The aim is to find, among 9 films that contain cadmium, one whose ionisation energy is 5.2 eV to within 0.1 eV. Each candidate is calculated in turn with PBEsol, using VASP 6.6.1. For each candidate, the mean nearest-neighbour distance from earlier calculations is as follows.

| candidate | crystal structure | film | mean nearest-neighbour distance (Å) |
|---|---|---|---|
| MgZn3Cd2S6(10-10) | P31m | 17.6 Å | 2.3457 |
| MnCdTe2(11-20) | P3m1 | 9.0 Å | 2.6894 |
| CdSe(11-20) | wurtzite | 6.5 Å | 2.5893 |
| MgZn3CdS5(11-20) | R3m | 3.9 Å | 2.2778 |
| ZnCd4Te5(11-20) | R3m | 4.5 Å | 2.6905 |
| CdPb3Te4(100) | C2/m | 7.3 Å | 3.0083 |
| MgCd3Se2S2(010) | Cm | 4.2 Å | 2.4530 |
| CdTe(110) | zinc blende | 6.9 Å | 2.7713 |
| ZnCdSeS(010) | Pmc2_1 | 14.1 Å | 2.4028 |

In earlier results for films that contain cadmium, the ones whose mean nearest-neighbour distance is larger mostly have an ionisation energy that is lower, so the mean nearest-neighbour distance is a useful guide here.

1. First up is ZnCdSeS(010), with an ionisation energy of 5.7 eV.
2. The value lies above the target, and CdSe(11-20), whose mean nearest-neighbour distance of 2.5893 Å is larger, is tried next. The result is 5.9 eV.
3. The result for CdSe(11-20) moved away from the target, against the rule of thumb, so the mean nearest-neighbour distance is clearly not all that counts. We carry on with the search. Being too high, this points towards a larger mean nearest-neighbour distance. The candidate CdTe(110), with a mean nearest-neighbour distance of 2.7713 Å, gives 5.2 eV.

That matches the target of 5.2 eV, and the search ends after three runs.